**Selection from crystals of space group Pm that contain sulfur by electronic permittivity**

Among 8 crystals of space group Pm that contain sulfur, the aim is an electronic permittivity of 5.0 (tolerance 0.1). Candidates are calculated one by one using PBEsol in VASP 6.6.1. Earlier calculations give the minimum direct gap of each candidate:

\begin{tabular}{lr}
\hline
candidate & minimum direct gap (eV) \\
\hline
Zn3CdS4 & 1.7 \\
Al4SeS3 & 1.8 \\
Pb2SeSO6 & 2.9 \\
Mg2ZnCdS4 & 2.0 \\
In4SeS3 & 1.3 \\
Ga4SeS3 & 1.9 \\
MgZnCd2S4 & 1.6 \\
Mg4Te2SeS & 1.6 \\
\hline
\end{tabular}

Among crystals of space group Pm that contain sulfur, previous calculations indicate that those with a larger minimum direct gap tend to have a lower electronic permittivity. The search uses this trend. The first candidate is Zn3CdS4, with an electronic permittivity of 6.1. To lower the result, the search moves to a larger minimum direct gap with Ga4SeS3 (1.9 eV), which gives 7.7. Contrary to the expected trend, Ga4SeS3 moves the result away from the target. The minimum direct gap is clearly not the whole story. Since the value lies above the target, we choose Pb2SeSO6, a crystal with a larger minimum direct gap (2.9 eV). It returns 4.7. Since the value lies below the target, we choose Mg2ZnCdS4, a crystal with a smaller minimum direct gap (2.0 eV). It returns 5.0. This crystal meets the target of 5.0 within the tolerance, so the search stops here.